### Search for a target bulk modulus among crystals of the Cu3Au type

The question is which of 14 crystals of the Cu3Au type has a bulk modulus of 55.73 GPa, within 8.00 GPa. The bulk modulus is calculated with MACE-MPA-0 in MACE 0.3.16, one candidate at a time. The table below lists the candidates together with their volume per atom, taken from earlier calculations.

| candidate | volume per atom (Å³) |
|---|---|
| GdPt3 | 18.016 |
| NbNi3 | 12.617 |
| YNi3 | 14.514 |
| NiTc3 | 13.506 |
| NiMo3 | 14.437 |
| GaFe3 | 12.261 |
| LaSn3 | 27.652 |
| SrCa3 | 45.439 |
| Zn3Au | 15.361 |
| Co3Ag | 12.631 |
| Co3Cu | 11.177 |
| LaBi3 | 31.532 |
| Pd3Pt | 15.422 |
| Co3Au | 12.682 |

Among crystals of the Cu3Au type, a larger volume per atom has in earlier results mostly gone with a lower bulk modulus, which served as a guide in choosing the next candidate.

The search begins with Co3Ag, which gives 167.41 GPa.

As the value is above the target, LaSn3 is chosen next for its larger volume per atom of 27.652 Å³, and it gives 51.64 GPa.

This crystal is therefore the one that was sought, and the search ended there.